The lattice parameter a of In2O3 (R-3c) as a function of share of In replaced by Al: locating a target value

At what share of In replaced by Al does the lattice parameter a of In2O3 (R-3c) reach 4.90 Å, to within 0.04 Å? We answer this with PBE calculations in VASP. Since calculations could be done at 0, 25, 50, 75 and 100 % only, the question must be answered among these values.

Starting at 50 %, we find 5.20 Å. The result lies above the target, and the direction is not yet known, so we add a run at 100 %. It gives 4.81 Å.

The target is bracketed by 50 % and 100 %, so we run at 75 % next and find 5.01 Å. Neither 75 % nor 100 % gives a result within the tolerance, although 4.90 Å lies between their results and the two are adjacent settings. The best we can report is 100 %, with 4.81 Å. A linear estimate places the target near 89 %.